Using GPAW with PBEsol, several runs were made to find the strain along [110] under uniaxial stress at which TiAl (P4/mmm) has a volume per atom of 15.771 Å³, allowing a difference of 0.007 Å³. It should be kept in mind that runs are possible only at -2.4, -1.6, -0.8 and 0 %.

The first run, at -0.8 %, gives 15.757 Å³. The current result is too low. From physics it is known that stretching a crystal usually gives it more volume. Following this, the next run used 0 % and gave 15.794 Å³. Between -0.8 % and 0 % there are no further settings to try, and the target of 15.771 Å³ lies between their results without either being within the tolerance. The closest result is 15.757 Å³, obtained with -0.8 %. A straight line between the two points crosses the target at about -0.50 %.